### Finding the biaxial strain in the (001) plane that gives BiCl3 (ReO3 type) a set volume per atom

The volume per atom of BiCl3 (ReO3 type) depends on the biaxial strain in the (001) plane. We look for the setting that gives 37.3 Å³, within 0.1 Å³. Each run uses PBEsol in Quantum ESPRESSO. We can run the calculation only at -2, -1, 0, +1 and +2 %.

We begin with +2 %. This gives 40.2 Å³.

Here stretching a crystal usually gives it more volume. Our result is too high, so 0 % is the sensible next step. It yields 38.7 Å³.

The linear estimate from the last two runs is about -1.9 %. The nearest setting we can use is -2 %. The result is 37.3 Å³.

This lies within the tolerance of the target, so the search ends.